Step by step: reaching a chosen minimum optical phonon frequency in Si3N4 (P31c) by changing the biaxial strain in the (0001) plane

Our question is simple to state: what biaxial strain in the (0001) plane brings the minimum optical phonon frequency of Si3N4 (P31c) to 186.3 cm⁻¹, to within 0.4 cm⁻¹? Calculations with PBEsol in the unnamed code will tell us. Runs are available at -3.6, -2.4, -1.2 and 0 % and at no other settings.

Our starting point is 0 %, which gives 190.9 cm⁻¹.

The value from the first run, made at the end of the range, is too high. The remaining settings all lie on one side, so -1.2 % comes next. It yields 189.0 cm⁻¹.

A straight line through the last two runs reaches the target at about -2.9 %. The nearest available setting is -2.4 %, which gives 186.4 cm⁻¹.

This lies within the tolerance, so we are done.